Which of 15 crystals of space group P2_1/m that contain nitrogen has a band gap of 2.13 eV, within 0.10 eV? Calculations with PBE in VASP 6.6.1, one candidate at a time, can find out.

Each candidate's volume per atom has been calculated before, and the values are listed below.

| candidate | volume per atom (Å³) |
|---|---|
| ZrHfNbN3 | 11.544 |
| ZrSi2N4 | 12.620 |
| KH2N | 13.963 |
| Sc3AlN4 | 10.799 |
| Ti3CN2 | 9.783 |
| ScGaInN3 | 11.473 |
| SiGeSnN4 | 13.341 |
| HfTi2N3 | 10.364 |
| BaCNClO | 19.975 |
| ZrHfTaN3 | 11.499 |
| ScAlInN3 | 11.032 |
| BaTeCNCl | 28.456 |
| HfSiGeN4 | 13.262 |
| Zr2HfN3 | 11.982 |
| ZrHfRuN3 | 11.454 |

Previous results offer a hint for crystals of space group P2_1/m that contain nitrogen: where the volume per atom is larger, the band gap is mostly larger too.

The first candidate is ScGaInN3, and its band gap comes out as 1.44 eV. Since the value is below the target, SiGeSnN4 follows, its volume per atom of 13.341 Å³ being larger. It returns 1.53 eV. To bring the value up, a crystal with a larger volume per atom is chosen: KH2N, at 13.963 Å³. It gives 2.08 eV. This is the crystal the search was looking for, found after three runs.